At which biaxial strain in the (0001) plane does Al3InN4 (P3m1) attain a band gap of 1.395 eV, within a tolerance of 0.007 eV? Calculations with PBE in ABINIT are used to answer this. All calculations were performed on structures that had been relaxed beforehand with PBEsol. Runs can be carried out at -1.5, -1, -0.5 and 0 % only.

Starting at 0 %, the value obtained is 1.414 eV.

At the extreme setting used first, the computed value is too high. The remaining settings lie on a single side, and -1 % is taken next. It gives 1.341 eV.

As the values at -1 % and 0 % lie on either side of the target, -0.5 % is taken as the next setting, with the result 1.379 eV.

Since -0.5 % and 0 % are neighbours and their results fall on either side of 1.395 eV without meeting the tolerance, no further setting remains to be tried. Of the two, -0.5 % comes closest, with 1.379 eV. Interpolating linearly gives an estimate of about -0.27 %.